# Tuning the density of Ge2SnPb (Pmn2_1) by biaxial strain in the (001) plane

The density of Ge2SnPb (Pmn2_1) is to reach 6.29 g/cm³, within 0.01 g/cm³, by a suitable choice of biaxial strain in the (001) plane. Calculations with PET-OMat-S in UPET 0.3.1 find it. The search is restricted to -3, -2, -1 and 0 %, since no other settings can be run.

The first run, at 0 %, gives 6.17 g/cm³. The value is too low. We know that stretching a crystal usually lowers its density, so -1 % is the setting to try, and it yields 6.23 g/cm³.

The last two runs, joined by a straight line, meet the target at about -2.0 %. At -2 %, the nearest setting, the result is 6.29 g/cm³. This is within the tolerance, and the search stops here, after three runs.